## Finding the biaxial strain in the (100) plane that gives SiGeSn2 (Pmm2) a chosen density

The target is a density of 5.12 g/cm³ for SiGeSn2 (Pmm2), with a tolerance of 0.01 g/cm³. Runs with GFN1-xTB in tblite are made at different values of the biaxial strain in the (100) plane until it is met. No settings other than -0.75, 0, +0.75 and +1.5 % can be run.

The initial run is made at 0 % and gives 5.08 g/cm³. So far the value is too low. The relevant fact is that stretching a crystal usually lowers its density. Accordingly, -0.75 % is tried next. Its result is 5.12 g/cm³. This lies within the tolerance of the target, and the search ends.